### Share of Cu replaced by Li and the lattice parameter c of Cu2AuSn (Amm2)

Search log for Cu2AuSn (Amm2): which share of Cu replaced by Li gives a lattice parameter c of 10.021 Å, with a tolerance of 0.030 Å? Each point is a MACE-MPA-0 calculation in MACE. We can run at 0, 6.25, 12.5 and 25 %, with nothing in between.

The search starts at 12.5 %, which gives 10.110 Å. Above target so far. To find out which way to go, the next run is at 6.25 % and gives 10.197 Å. Next comes 25 %, on the other side, because the previous step led away from the target. It yields 9.970 Å. Outcome: nothing within tolerance. Results for the neighbouring settings 12.5 % and 25 % lie on either side of 10.021 Å. 25 % comes closest with 9.970 Å, and a straight line between the two reaches the target at about 20.4 %.